This section determines the strain along [001] under uniaxial stress for which the density of Sc5In2N7 (I4/mmm) is 5.440 g/cm³ within 0.004 g/cm³. All runs use PBE in VASP. Runs are available at -1.5, -0.75, 0, +0.75 and +1.5 % and at no intermediate or further settings.

A first run at 0 % results in 5.461 g/cm³.

It is known that stretching a crystal usually lowers its density. With the current value too high, this points to +0.75 % as the next setting. The run gave 5.441 g/cm³.

This is sufficiently close to the target of 5.440 g/cm³, so the search ends after two runs.